To answer at which biaxial strain in the (110) plane the in-plane stress of ZrHfPb2O6 (P4mm) reaches 4.04 GPa within 0.50 GPa, runs with PBEsol in VASP are carried out. Within this work, runs are possible at -1.6, -0.8, +0.8 and +1.6 % and at no other settings.

At -0.8 %, the first run yields -2.43 GPa. It is known that more stretching needs more tensile stress. With the present value too low, the next run therefore uses +0.8 %, which yields 2.12 GPa. From a straight line through the last two points, about +1.48 % should reach the target. Running at the nearest setting, +1.6 %, gives 3.97 GPa. The tolerance is satisfied at this point, which concludes the search.